At which pressure does the lattice parameter c of Sr2TiRuO6 (P4/mmm) attain 7.879 Å, within a tolerance of 0.004 Å? This question is addressed by PBE calculations in the unnamed plane-wave code. Calculations could be carried out only at 0, 2, 4 and 6 GPa.

The search starts at 0 GPa and returns 7.939 Å. The value obtained so far is too high. Since pressure usually shortens the lattice parameters, the next run used 4 GPa, which gave 7.878 Å.

This falls within the tolerance, and the search is accordingly concluded. An interpolation between the calculated points places exactly 7.879 Å at about 3.93 GPa.